At what biaxial strain in the (11-20) plane does GaSe (P-6m2) reach a density of 4.78 g/cm³, to within 0.02 g/cm³? Calculations with HSE06+D3 in VASP 6.6.1 answer this. Only the settings -2, -1, 0, +1 and +2 % are available for runs.

A first calculation at 0 % yields 4.93 g/cm³. The current value is too high. It is known that stretching a crystal usually lowers its density, so +2 % is the sensible next step. The run at +2 % gives 4.77 g/cm³. That is close enough to the target of 4.78 g/cm³, and the search stops after two runs.